**Finding the biaxial strain in the (0001) plane at which YAlIn2N4 (P3m1) reaches the wanted density**

Using PBE in Quantum ESPRESSO, I looked for the biaxial strain in the (0001) plane that brings the density of YAlIn2N4 (P3m1) to 5.35 g/cm³, to within 0.01 g/cm³. I should say that runs are possible at 0, +0.75, +1.5 and +2.25 % and at nothing in between.

Starting at +1.5 %, the result was 5.38 g/cm³. Up to now the value is too high. It is known that stretching a crystal usually lowers its density. Following that, the search moves on to +2.25 %, where the result is 5.34 g/cm³.

That meets the target within the tolerance, so there was no need to go further. In all, the search used two runs. An interpolation between the runs suggests that exactly 5.35 g/cm³ would be reached near +2.063 %.